Find, with GFN1-xTB in tblite, the share of Ga replaced by Al that gives GaAs (wurtzite) a lattice parameter c of 6.6740 Å within 0.0100 Å. Runs can be made at 0, 16.7, 50, 83.3 and 100 % only.

The first run, at 83.3 %, gives 6.5272 Å. Too low, and one run shows no direction, so a second run follows at 100 %: 6.4933 Å. The last two runs, joined by a straight line, point to about 11 %. At 16.7 %, the closest available, the result is 6.6769 Å. This is within the tolerance of the target, so the search ends.